Target change in volume per atom of TaVN2 (P-6) reached through the pressure

The pressure at which the change in volume per atom of TaVN2 (P-6) reaches -0.513 %, within 0.080 %, is sought by calculations with PET-OMAD-S in UPET. Calculations are available for 1.5, 3, 4.5 and 6 GPa only.

A first run at 6 GPa gives -2.021 %. A value that is too low was obtained in the first run, which used the extreme setting. Only one side is therefore left, and 3 GPa is run next, giving -1.032 %. From the last two runs, a straight line suggests about 1.4 GPa. The closest setting available is 1.5 GPa, which yields -0.521 %. With -0.521 % at 1.5 GPa, the target is reached, and the search is completed after three runs.